For HfPbSO2 (Pmm2), the aim was to find the pressure at which the density came to 9.21 g/cm³, to within 0.06 g/cm³. This was done by calculations with MACE-MPA-0, using MACE. Calculations could be performed at 0, 4, 8, 12 and 16 GPa, and at these settings alone.

At 0 GPa, the first calculation yielded 8.32 g/cm³. The value obtained so far was too low. Since pressure raises the density, the next run used 8 GPa, which gave 8.97 g/cm³. The last two runs, joined by a straight line, pointed to about 11.0 GPa. The next run was therefore made at 12 GPa, the nearest setting available, and gave 9.23 g/cm³. The result was therefore close enough to the target of 9.21 g/cm³, and no further runs were made.